### Search among crystals that contain gallium for a crystal with the wanted minimum direct gap

Aim: find among 12 crystals that contain gallium one whose minimum direct gap is 1.98 eV, within 0.07 eV. Candidates are run one by one with LDA in Quantum ESPRESSO. Before these calculations, all structures were relaxed with r2SCAN+D3(BJ).

The mean atomic mass is available for all the candidates, as follows.

<table>
<tr><th>candidate</th><th>structure</th><th>mean atomic mass (u)</th></tr>
<tr><td>GaInSe2</td><td>P3m1</td><td>85.62</td></tr>
<tr><td>Ga2SeS</td><td>P3m1</td><td>62.62</td></tr>
<tr><td>GaInS2</td><td>P3m1</td><td>62.17</td></tr>
<tr><td>GaS</td><td>P6_3/mmc</td><td>50.89</td></tr>
<tr><td>ZnGa2S4</td><td>I-42m</td><td>47.58</td></tr>
<tr><td>Ga8Te3Se5</td><td>P3m1</td><td>83.46</td></tr>
<tr><td>GaN5O14</td><td>I-4</td><td>18.19</td></tr>
<tr><td>GaBN2</td><td>Pmm2</td><td>27.14</td></tr>
<tr><td>GaInTeSe</td><td>R3m</td><td>97.78</td></tr>
<tr><td>ZnGa2S4</td><td>I-4</td><td>47.58</td></tr>
<tr><td>Ga4TeSe2S</td><td>P3m1</td><td>74.56</td></tr>
<tr><td>MgGa2SiO6</td><td>P-6m2</td><td>28.78</td></tr>
</table>

For crystals that contain gallium, earlier data show a smaller minimum direct gap mostly accompanying a higher mean atomic mass. That trend informs which candidate comes next. A first run on Ga8Te3Se5 returns a minimum direct gap of 0.29 eV. The value falls short, so we pick GaBN2, with a lower mean atomic mass of 27.14 u. Result: 2.02 eV. That is the one. Two runs in all.